**Screening silicon-doped crystals that contain oxygen by gap between filled and empty levels**

We look for a crystal among 9 silicon-doped crystals that contain oxygen whose gap between filled and empty levels is 4.74 eV, within 0.20 eV. The gap between filled and empty levels is calculated with r2SCAN+D3(BJ)-ATM, using the unnamed plane-wave code, for one candidate after the other. We start from the distance to the site's neighbours of each candidate, which earlier calculations have already provided:

| candidate | crystal structure | defect | mean distance to neighbours (Å) |
|---|---|---|---|
| CaO | rock salt | Si-doped, cell of 32 atoms | 2.649 |
| NbInO4 | P2/c | Si-doped, cell of 24 atoms | 1.852 |
| Ba3SnO | Pm-3m | Si-doped, cell of 35 atoms | 3.803 |
| Ba2In2O5 | Ima2 | Si-doped, cell of 36 atoms | 1.985 |
| Sc2Ge2O7 | C2/m | Si-doped, cell of 33 atoms | 1.634 |
| Ba3BPO3 | P6_3/mmc | Si-doped, cell of 48 atoms | 3.470 |
| ZnGeO3 | Pnma | Si-doped, cell of 40 atoms | 1.818 |
| In2Ge2O7 | C2/m | Si-doped, cell of 33 atoms | 1.634 |
| La2MgGeO6 | R-3 | Si-doped, cell of 40 atoms | 1.805 |

The choice of candidate is guided by earlier results for silicon-doped crystals that contain oxygen, in which a larger distance to the site's neighbours mostly came with a smaller gap between filled and empty levels.

A first calculation for Si-doped CaO gives 0.00 eV. Too low. The next choice is Si-doped Sc2Ge2O7, with a smaller distance to the site's neighbours of 1.634 Å, and it yields 5.09 eV. That is too high. Moving to a larger distance to the site's neighbours, we take Si-doped La2MgGeO6, whose distance to the site's neighbours is 1.805 Å. Its result is 4.79 eV. That is close enough to 4.74 eV, and the search among the crystals is complete.